**Selecting a candidate by band gap from crystals that contain germanium**

This memo reports a search among 10 crystals that contain germanium for one with a band gap of 0.451 eV, to within 0.030 eV. Candidates are calculated one after another with LDA using FLEUR. Relaxation of the crystal structures had been carried out with PBE beforehand. Listed below is the mean atomic mass of each candidate, known in advance.

```
candidate,structure,mean atomic mass (u)
PdPt5SiGe2,Pm,139.46
Si7Ge,P-4m2,33.65
ZrGeO4,P-4m2,37.98
SrGaGeH,P3m1,57.75
SiGe,Ama2,50.36
GePbB12,P4/mmm,29.25
GePb3S4,P4/mmm,102.81
CaMgGe,half-Heusler,45.67
GeSe,rock salt,75.80
TiGe,P6_3/mmc,60.25
```

Guided by earlier results for crystals that contain germanium, where a higher mean atomic mass mostly came with a smaller band gap, the search picks candidates accordingly. A first calculation for GeSe returns 0.000 eV. Since the result falls short, GePbB12 is chosen for its lower mean atomic mass of 29.25 u. Result: 0.438 eV. Target of 0.451 eV met. This crystal is the one the search was after.